Here the search runs over 9 crystals of space group P-3m1, seeking a maximum atomic spin moment of 4.62 μB within 0.09 μB. We compute one candidate at a time, with r2SCAN+rVV10 in VASP 6.6.1.

The following table collects the mean nearest-neighbour distance of the candidates, as found in earlier calculations.

| candidate | mean nearest-neighbour distance (Å) |
|---|---|
| FeH2O2 | 1.20 |
| MnH2O2 | 1.21 |
| ReWTe4 | 2.71 |
| Ga2Fe2O5 | 1.94 |
| VPtSe4 | 2.52 |
| Ga2Fe2Te5 | 2.66 |
| NiH2O2 | 1.19 |
| Ga2Fe2Se5 | 2.45 |
| VPtSe2S2 | 2.46 |

Earlier results for crystals of space group P-3m1 show that those with a larger mean nearest-neighbour distance mostly have a smaller maximum atomic spin moment. This guides the choice of the next candidate.

For the first candidate, Ga2Fe2Te5, the calculation gives 3.29 μB. The result lies below the target. We therefore move to Ga2Fe2O5, with a smaller mean nearest-neighbour distance of 1.94 Å, and obtain 3.74 μB. Since this falls short, we choose a candidate with a smaller mean nearest-neighbour distance, namely MnH2O2 (1.21 Å). Its result is 4.57 μB. The search is therefore over: this crystal meets the requirement.